# Matching the density of AuSn (NiAs type) to a target value through the biaxial strain in the (0001) plane

Calculations with r2SCAN in the unnamed plane-wave code are used to find the biaxial strain in the (0001) plane at which AuSn (NiAs type) has a density of 11.24 g/cm³, to within 0.04 g/cm³. No settings other than -2.4, -1.2, 0, +1.2 and +2.4 % were considered in the runs.

The search is started at 0 %, which gives 11.42 g/cm³. The result is too high, and stretching a crystal usually lowers its density. The next setting is therefore +2.4 %, for which 11.04 g/cm³ is obtained. A straight line through the last two runs reaches the target at about +1.1 %. The nearest available setting, +1.2 %, gives 11.23 g/cm³. The target of 11.24 g/cm³ is met within the tolerance, and the search is stopped.